The in-plane stress of Sr2SnO4 (I4/mmm) as a function of biaxial strain in the (001) plane

For Sr2SnO4 (I4/mmm), we search for the biaxial strain in the (001) plane that gives an in-plane stress of 3.2 GPa within 0.3 GPa. The runs use rigid-ion Morse in LAMMPS 22 Jul 2025. Calculations are available only at -1.5, -0.75, +0.75 and +1.5 %.

Run one uses +0.75 % and gives 1.6 GPa. So far the value is too low. The next setting is +1.5 %, chosen because more stretching needs more tensile stress. It gives 3.1 GPa. The tolerance is met, and the search ends here.